## A search of crystals that contain indium for a prescribed minimum direct gap

This section searches 10 crystals that contain indium for a minimum direct gap of 2.337 eV within 0.080 eV, calculating one candidate at a time with PBE in VASP. For each candidate, the table below gives the formation energy obtained in previous calculations.

```
candidate     structure  formation energy (eV/atom)
Mg2AlGaIn2O8         Pm                      -2.212
InAlN2           Pmc2_1                      -0.619
AlGa2In3N6         P31m                      -0.254
InCu7O4            P2/m                      -0.433
AlInAs2            P3m1                      -0.330
AlGaIn2N4          Pmm2                      -0.189
In2AsPO8             C2                      -1.583
In3B5N8              C2                      -0.325
In3BN4           Cmc2_1                       0.098
In2TeO             Ima2                      -0.566
```

In earlier results for crystals that contain indium, the formation energy and the minimum direct gap mostly move in opposite directions, a higher formation energy corresponding to a smaller minimum direct gap. This trend directs the search.

The first calculation, for In2TeO, yields a minimum direct gap of 1.000 eV.

This is too low, so a crystal with a lower formation energy is taken next: Mg2AlGaIn2O8, with a formation energy of -2.212 eV/atom. It gives 2.291 eV.

This crystal is therefore the one sought, and the search ends.